The question was at which share of Te replaced by Se the lattice parameter c of ZnCdTe2 (R3m) comes to 20.577 Å, within 0.070 Å. We answered it with LDA calculations in the unnamed plane-wave code. Only the settings 0, 25, 50, 75 and 100 % can be computed.

At 0 %, the first calculation gave 21.487 Å. Starting at the limit of the range, the first run gave too high a value. The remaining settings all lie on one side of it. Of these, 25 % comes next. Its run gives 21.167 Å. The last two runs define a straight line that meets the target at roughly 71 %. The nearest setting we could use was 75 %, and it gave 20.563 Å. This lies within the tolerance of the target value. No further runs are needed.